Goal: among 13 crystals of three elements, find one whose longitudinal speed of sound is 9.03 km/s within 0.10 km/s. Calculations use WC in GPAW 26.7.0, one crystal at a time. The mean atomic mass of each candidate is already known:

```
candidate              mean atomic mass (u)
ZrCoAs (half-Heusler)                    75
HfNiGe (half-Heusler)                   103
Ga5As4P (I-4)                            68
Ga4As3P (Amm2)                           67
LaAlGa (P-6m2)                           79
Al3P2N (P3m1)                            26
TiSiO4 (F-43m)                           23
LiSc2Co (Heusler)                        39
Al3As2P (P3m1)                           44
ScPdP (half-Heusler)                     61
HfInAu (half-Heusler)                   163
GaBP2 (P-4m2)                            36
Cu2CN2 (I4/mmm)                          33
```

In crystals of three elements, a lower longitudinal speed of sound mostly goes with a higher mean atomic mass, according to earlier results. This guides the search.

The search begins with Al3P2N. The result is 8.03 km/s. Too low. Next is TiSiO4, whose mean atomic mass is lower, at 23 u. The result is 8.97 km/s. That matches 9.03 km/s. The search ends after two runs.